# A search among crystals that contain titanium for a wanted phonon-limited resistivity at 300 K

There are 13 crystals that contain titanium to choose from. The aim is a phonon-limited resistivity at 300 K of 32 μΩ cm, within 1 μΩ cm. Candidates are calculated one after the other with r2SCAN in the unnamed code.

The Drude plasma energy of each candidate is known from earlier calculations. The values are listed below.

```
candidate          Drude plasma energy (eV)
ZrTiN2 (P4/mmm)                         7.8
TiAl2 (Cmcm)                            3.7
TiNbCN (R3m)                            6.5
TiTaAlW (P4mm)                          3.0
TiNbMo2 (Heusler)                       7.8
TiTaW2 (Heusler)                        8.2
TiAl2Co (P4/mmm)                        4.6
ZrTiIrMo (F-43m)                        5.0
TiCuMo (P4/nmm)                         4.6
TiTaMo4 (Cmmm)                          6.4
Li2TiAl (Heusler)                       3.5
Ti3CN2 (Immm)                           6.2
TiTaSi4 (Amm2)                          4.2
```

For crystals that contain titanium, earlier results indicate that the Drude plasma energy and the phonon-limited resistivity at 300 K tend to move in opposite directions. This informs which candidate to try.

The starting candidate is TiNbCN. The value obtained is 23 μΩ cm. This is too low. The next candidate should have a lower Drude plasma energy. We take ZrTiIrMo, with a Drude plasma energy of 5.0 eV. It gives 24 μΩ cm. The result lies below the target. We therefore turn to a crystal with a lower Drude plasma energy: TiTaSi4, at 4.2 eV. Its value is 32 μΩ cm. This is the crystal we were looking for.